The task is to find, among 13 crystals that contain nitrogen, one with a density of 8.5 g/cm³ within 0.2 g/cm³. Candidates are calculated one after another using PET-MAD-S 1.6 in UPET 0.3.1. Each candidate is listed below together with its mean atomic mass, which is known in advance.

```
candidate             mean atomic mass (u)
YAlInN3 (Imm2)                          45
GaAlN2 (R-3m)                           31
AlInBN3 (P3m1)                          32
AlAuN2 (R3m)                            63
Si3Pb3N8 (C2)                           58
HfNbN2 (P6_3/mmc)                       75
AlIn2Sb2N (I-4m2)                       86
Zr2HfCN2 (Cmcm)                         67
ZrHfN2 (P4mm)                           74
TaN (P-62m)                             97
AlGa2In3As3N3 (P3m1)                    65
ZrZnN2 (P3m1)                           46
AlGa5N6 (P3m1)                          38
```

Previous work on crystals that contain nitrogen shows that a higher mean atomic mass mostly comes with a higher density, which gives us a sensible order in which to try the candidates.

First, TaN is calculated, giving a density of 14.1 g/cm³.

Since the value is too high, we try AlAuN2, whose mean atomic mass is lower at 63 u. The result is 8.4 g/cm³.

That matches the target of 8.5 g/cm³ within the tolerance, and the search is complete after two runs.